The question addressed was at which strain along [001] under uniaxial stress the mean nearest-neighbour distance of NiPdSi2 (Pmm2) attains 2.322 Å, within 0.003 Å. It was answered by PBEsol calculations performed with VASP 6.6.1. For this search, computations are limited to the settings -2.25, -1.5, -0.75 and 0 %.

A first calculation was made at 0 %, yielding 2.343 Å.

A value that is too high has been obtained up to this point. Since stretching a crystal usually moves its atoms apart, the setting −0.75 % is selected next, and the result is 2.331 Å.

According to a straight line through the last two runs, the target lies at about −1.31 %. The closest setting available, −1.5 %, gave 2.317 Å.

The target of 2.322 Å is bracketed by the results for −1.5 % and −0.75 %, two neighbouring settings, yet it is not met within the tolerance by either. Of the two, −1.5 % comes closest, with 2.317 Å. If a straight line is drawn between the results, the target is reached at about −1.23 %.